At which biaxial strain in the (001) plane does the strain normal to the plane of Ti2PdIrSi4 (Pm) come to 2.497 %, within 0.500 %? To answer this, r2SCAN calculations are run in VASP 6.6.1 at several settings. Only the settings -3, -1.5, +1.5 and +3 % can be computed.

The first run, at +3 %, gives −4.102 %. So far the value is too low. It is known that a crystal that is stretched in a plane usually gets thinner across it, and this points to +1.5 % as the next setting. The run there returns −2.126 %. A straight line through the last two runs reaches the target at about −2.0 %. The nearest available setting is −1.5 %, which gives 2.557 %. With this result inside the tolerance, the workflow stops, having used three runs in total.